Which of these 14 crystals that contain gallium reaches a band gap of 1.5 eV? A miss of up to 0.1 eV is allowed. We compute the band gap of one candidate after another, using HSE06@PBE in GPAW. The structures were relaxed beforehand with r2SCAN. The mean atomic mass of each candidate is known in advance. Here it is.

```
candidate,structure,mean atomic mass (u)
Al2Ga4AsP5,P1,46.89
AlGa2Sb3,Cm,88.62
GaAlAs2,Pmn2_1,61.64
Al5GaN6,P4/mmm,24.06
AlGa3Sb2As2,Pmm2,78.69
AlGaCdS4,I-4,48.19
MgAl2Ga2CdO8,Imm2,32.72
Ga2InP3,P6_3mc,57.86
Ga2HgS4,Aem2,66.90
Al5GaP4N2,Cm,29.71
Ga5InN6,P3m1,45.62
Ga2TeS2,I4_1md,66.23
AlGaBAs3,P3m1,55.38
AlGa5N6,R3,38.30
```

Among crystals that contain gallium, a higher mean atomic mass mostly goes with a smaller band gap. We use this to choose the next candidate.

1. First up is Ga2TeS2, with a result of 3.0 eV.
2. That is too high. So we pick a crystal with a higher mean atomic mass: AlGa2Sb3, whose mean atomic mass is 88.62 u. It gives 0.8 eV.
3. A straight line through the last two results puts the target at a mean atomic mass of about 81.50 u. Of the candidates left, AlGa3Sb2As2 comes nearest, at 78.69 u, and it gave 0.9 eV.
4. The result is below the target. We move to Ga2HgS4, with a lower mean atomic mass of 66.90 u. Its result is 2.0 eV.

Consider where the search has led. The rule we followed, together with the results, puts the mean atomic mass of the wanted crystal between 66.90 u and 78.69 u. We have no untried candidate in that range, so the search stops. Of all the results, that of Ga2HgS4 came nearest, at 2.0 eV.